Our task is to find the thickness of a film with (110) faces at which Ca3BN3 (P4/mmm) has a band gap of 0.84 eV, within 0.01 eV. We shall do this by running PBEsol calculations in GPAW. You cannot pick any setting you like, though. A run can be carried out at 5, 7.5, 10 and 12.5 Å only.

At 12.5 Å, the first run comes out at 0.68 eV. Our first run sat at one end of the range of settings, and the value it gave was too low. The only way forward is towards the other end, so we try 10 Å next and obtain 0.74 eV. That step was in the right direction but fell short, so we continue to 7.5 Å, which gives 0.84 eV. This is within the tolerance, so the search ends here.